This search looks for the biaxial strain in the (001) plane that brings the in-plane stress of Cr2CdS4 (spinel) to 1.01 GPa within 0.10 GPa. All runs use r2SCAN in the unnamed plane-wave code. We can run the calculations at -1, -0.5, +0.5 and +1 %, and at no other settings.

The first run, at +0.5 %, gives 0.50 GPa. The value so far is too low. Because more stretching needs more tensile stress, the next run uses +1 %, which gives 0.99 GPa. With this result inside the tolerance, no further runs are needed.